We look for a band gap of 1.818 eV, within 0.200 eV, among 9 crystals that contain cobalt. Each candidate gets its own HSE06 calculation in VASP 6.6.1. The geometries used here were relaxed with PBE first. The table lists the mean atomic mass of each candidate, which is already known:

| candidate | structure | mean atomic mass (u) |
|---|---|---|
| CoGe | P2_13 | 65.8 |
| Zr4Co4BiSb3 | P-43m | 97.9 |
| YCoO3 | Pnma | 39.2 |
| CoSi | P2_13 | 43.5 |
| ZnCo2S4 | spinel | 44.5 |
| Li2Co3SbO8 | R-3m | 31.5 |
| LiCoO2 | P6_3mc | 24.5 |
| Li6CoO4 | P4_2/nmc | 15.0 |
| Cd3CoS4 | Amm2 | 65.6 |

The choice is guided by earlier results. For crystals that contain cobalt, a higher mean atomic mass mostly means a smaller band gap. The first candidate is Li6CoO4. Its band gap comes out at 4.026 eV. Since the result is too high, the next choice is ZnCo2S4, with a higher mean atomic mass of 44.5 u. The calculation gives 1.808 eV. This crystal is the one we were looking for. The search ends after two runs.